The uniaxial stress of CeCdNi4 (F-43m) and the strain along [001] under uniaxial stress needed to reach a given value

For CeCdNi4 (F-43m), we look for the strain along [001] under uniaxial stress that brings the uniaxial stress to -1.72 GPa, allowing a deviation of 0.20 GPa, and we do so by running PBE calculations in VASP. In answering this, we are restricted to the settings at which a run can be made, namely -1.5, -0.75, +0.75 and +1.5 %.

The first run, at +0.75 %, gives 0.77 GPa. So far the result is too high. Physics tells us that more stretching needs more tensile stress, and following that hint we move to -0.75 %, where the value comes out at -0.78 GPa. The straight line through the two most recent runs crosses the target at about -1.66 %. Taking the closest available setting, -1.5 %, we find -1.62 GPa. That falls within the tolerance, so no further runs are needed, and the search is complete after three runs.

For reference, the runs discussed above are gathered in the following table in the order in which they were made.

\begin{tabular}{lr}
\hline
strain (\%) & uniaxial stress (GPa) \\
\hline
0.75 & 0.77 \\
-0.75 & -0.78 \\
-1.5 & -1.62 \\
\hline
\end{tabular}